The question was which of these 8 films that contain arsenic reaches an ionisation energy of 4.74 eV, give or take 0.02 eV. I worked through them one by one with revPBE in SIESTA. The structures themselves come from an earlier relaxation with PBE. From earlier calculations, the band gap of each candidate is already known:

| candidate | crystal structure | film | band gap (eV) |
|---|---|---|---|
| Ga3AsP2(010) | Imm2 | 11.8 Å | 1.1 |
| Ga2SbAs(11-20) | R3m | 4.2 Å | 1.4 |
| Al2GaAs3(100) | I-4m2 | 8.1 Å | 1.2 |
| Ga5Sb4As(100) | I-4m2 | 6.5 Å | 0.2 |
| AlGa2Sb2As(11-20) | P3m1 | 8.6 Å | 0.9 |
| Al4GaAs2P3(100) | Imm2 | 7.9 Å | 1.4 |
| Ga3Sb2As(11-20) | P3m1 | 8.6 Å | 0.8 |
| Al4SbAsP2(11-20) | R3m | 10.1 Å | 0.5 |

Earlier results for films that contain arsenic show that those with a larger band gap mostly have a higher ionisation energy, so I used that to guide my choice.

I began with Ga5Sb4As(100) and found an ionisation energy of 4.42 eV. As the last result was too low, the search moved to a larger band gap and took Al4SbAsP2(11-20) (0.5 eV), giving 4.74 eV. So this one fits, and I did not need to look further.